Goal: the pressure at which the mean nearest-neighbour distance of LaVO4 (I4_1/amd) reaches 1.8435 Å, within 0.0008 Å. Calculations use TPSS in VASP. Calculations can be done for 0, 1.5, 3 and 4.5 GPa and for no other settings.

At 0 GPa, the first calculation gives 1.8600 Å. The value so far is too high. It is known that pressure usually brings the atoms closer together. So the next setting is 3 GPa. It gives 1.8489 Å. A straight line through the last two runs reaches the target at about 4.5 GPa. The nearest available setting is 4.5 GPa. It gives 1.8439 Å. This lies within the tolerance. The search ends.